The biaxial strain in the (0001) plane at which the band gap of GaInO3 (R3c) attains 3.909 eV, within 0.030 eV, was located by means of GLLB-SC calculations in GPAW 26.7.0. Prior to these calculations, all structures were relaxed with PBEsol. Runs are available at -3, -1.5, 0, +1.5 and +3 % and at no other settings.

An initial calculation at 0 % returned 3.688 eV. With the value too low and only one run available, the direction was uncertain, so a second calculation was carried out at -3 %. It gave 3.926 eV. The result is within the tolerance, and no further runs were needed. In total the search took two runs.